## Finding a crystal with a target bulk modulus among crystals of three elements

Using GFN1-xTB in tblite, we compute the bulk modulus of 10 crystals of three elements one by one until a candidate reaches 239.40 GPa within 5.00 GPa.

The table below gives the volume per atom of every candidate from earlier calculations.

```
candidate  structure  volume per atom (Å³)
Al4As3P           Cm                  21.5
GaInAs2         P3m1                  25.2
Ga3In2P5         R3m                  23.7
B5As2N3         Imm2                   8.6
Cu3AgCl4       P-43m                  22.3
GaInP2         P-4m2                  24.1
AlIn5P6         P3m1                  25.6
Si2PbN4       P2_1/m                  13.7
Al3AsP2        P-4m2                  21.5
Co3IrSi4          R3                  12.4
```

The choice of candidates follows a trend seen in earlier results for crystals of three elements. In these, a larger volume per atom usually comes with a lower bulk modulus. For Si2PbN4, the first candidate, the calculation gives 104.01 GPa. A smaller volume per atom should raise the result, so we calculate B5As2N3, with 8.6 Å³, and find 242.09 GPa. This crystal fulfils the criterion, which concludes the search.